The target is a band gap of 2.9 eV ± 0.1 eV. Among 9 crystals with the zinc-blende structure, candidates are calculated one by one using PBEsol0 (VASP 6.6.1). All structures had been relaxed with PBEsol prior to these calculations. The mean atomic mass of each candidate is known beforehand and listed below.

| candidate | mean atomic mass (u) |
|---|---|
| BP | 20.89 |
| GaAs | 72.32 |
| CdO | 64.20 |
| InAs | 94.87 |
| HgS | 116.33 |
| HgSe | 139.78 |
| GaP | 50.35 |
| AlAs | 50.95 |
| AlP | 28.98 |

Previous results for crystals with the zinc-blende structure establish a tendency for the band gap to be smaller where the mean atomic mass is higher. The search makes use of this. For GaAs, the first candidate, the calculated band gap is 2.1 eV. The last value lies below the target. Moving to a lower mean atomic mass, AlP (28.98 u) is calculated, and 2.9 eV is obtained. As this result lies within tolerance of the target value, this crystal is the one sought.